### Screening crystals of two elements for a target band gap

I have 8 crystals of two elements to choose from, and I want one with a band gap of 2.5 eV within 0.3 eV. I compute the band gap for one candidate at a time, with GLLB-SC in GPAW. For the structures I used geometries previously relaxed with PBE. The following table lists the known mean atomic mass for each candidate.

```
candidate         mean atomic mass (u)
AlCl3 (R-3c)                        33
ZnCl2 (I-42d)                       45
GeO2 (P3_121)                       35
LiCl (rock salt)                    21
SrCl2 (rutile)                      53
CO2 (R32)                           15
SiO2 (C2)                           20
WO3 (P4/nmm)                        58
```

Among crystals of two elements, earlier results show that a higher mean atomic mass mostly goes with a smaller band gap. I let this guide which candidate to try.

The first calculation, for SiO2, gives 10.2 eV.

The value is above the target. I therefore chose WO3, with its higher mean atomic mass of 58 u, and got 2.1 eV.

Drawing a straight line through the two latest results suggests a mean atomic mass of roughly 56 u. The closest remaining crystal is SrCl2, at 53 u, which yields 9.7 eV.

After three runs, I have not found the crystal I was looking for. From the results so far and the rule behind the search, it should have a mean atomic mass between 53 u and 58 u, but none of the candidates I have not yet tried falls in that range. The closest result was that of WO3, at 2.1 eV.